### Sc2InN3 (I4/mmm): biaxial strain in the (001) plane required for a target lattice thermal conductivity at 300 K

For Sc2InN3 (I4/mmm), the biaxial strain in the (001) plane giving a lattice thermal conductivity at 300 K of 14.2 W/(m K) within 0.2 W/(m K) is sought by calculation (PBEsol, VASP). Runs can be set up at -0.75, 0, +0.75 and +1.5 %. Intermediate settings are not possible.

The first calculation, at 0 %, yields 16.0 W/(m K). The value is above the target, and the direction is not yet known. Second run at -0.75 % gives 17.4 W/(m K). The last two runs, joined by a straight line, put the target near +0.96 %. At +0.75 %, the nearest setting, the result is 14.3 W/(m K). The target was 14.2 W/(m K), and this result is within tolerance. Done.